# Picking a crystal from crystals that contain hafnium by its minimum direct gap

One of 13 crystals that contain hafnium is wanted with a minimum direct gap of 1.55 eV, within 0.10 eV. Candidates are calculated one at a time with optB88-vdW, using SIESTA 5.4.2. The table below gathers the volume per atom of each candidate, taken from earlier calculations.

\begin{tabular}{lr}
\hline
candidate & volume per atom (Å³) \\
\hline
ZrHfPb2O6 (Pmm2) & 14.65 \\
Sr2HfSnO6 (P4/mmm) & 14.06 \\
HfTiPb2O6 (Pmm2) & 13.74 \\
Sr2HfSnO6 (I4/m) & 13.86 \\
HfSnS4 (P-3m1) & 22.85 \\
ZrHf3O8 (P-4m2) & 11.33 \\
Sr2HfPbO6 (C2/m) & 14.67 \\
Hf2GeN4 (Pm) & 15.48 \\
SrHfO3 (cubic perovskite) & 14.12 \\
BaHfN2 (R3m) & 19.87 \\
HfO2 (P2\_12\_12) & 10.98 \\
HfTiO4 (Pmmn) & 10.63 \\
ZrHfSeS3 (P3m1) & 23.12 \\
\hline
\end{tabular}

The choice is guided by a trend seen in earlier results for crystals that contain hafnium: those with a larger volume per atom mostly have a smaller minimum direct gap.

1. To start with, ZrHfPb2O6 is calculated and gives 2.41 eV.
2. Since the value is above the target, the search moves to a crystal with a larger volume per atom, namely BaHfN2 (19.87 Å³), which gives 2.32 eV.
3. The value lies above the target. A larger volume per atom is needed, and HfSnS4, with 22.85 Å³, gives 1.52 eV.

This is within the tolerance of the target value, so this crystal is the answer.